Setting the minimum optical phonon frequency of MgO (P6_3/mmc) through the pressure

For MgO (P6_3/mmc), the aim is to find the pressure at which the minimum optical phonon frequency becomes 294.7 cm⁻¹, within 0.6 cm⁻¹. This was done with PBEsol, using the unnamed code. Keep in mind that we can run it at 0, 4, 8, 12 and 16 GPa, and at no other setting.

The first run was at 4 GPa, with a result of 292.0 cm⁻¹. This is below the target, but a single run doesn't show which way to move. A second run at 8 GPa gave 294.9 cm⁻¹.

That meets the target within the tolerance, so there was no need to go further. In all, the search used two runs. Between the runs, an interpolation puts exactly 294.7 cm⁻¹ at about 7.72 GPa.